### Adjusting biaxial strain in the (0001) plane to reach a set Fermi velocity for PtSb (NiAs type)

Runs with PBE in VASP are used to locate the biaxial strain in the (0001) plane at which the Fermi velocity of PtSb (NiAs type) equals 7.7 ×10⁵ m/s, within 0.1 ×10⁵ m/s. Runs can be set up at -2, -1, 0, +1 and +2 %. Intermediate settings are not possible.

Run 1, at +2 %, gives 7.9 ×10⁵ m/s.

The starting setting was the end of the available range, and its value was too high. The search can move in one direction only. Next: +1 %, giving 7.7 ×10⁵ m/s. That meets the target 7.7 ×10⁵ m/s within tolerance. Search stopped after two runs.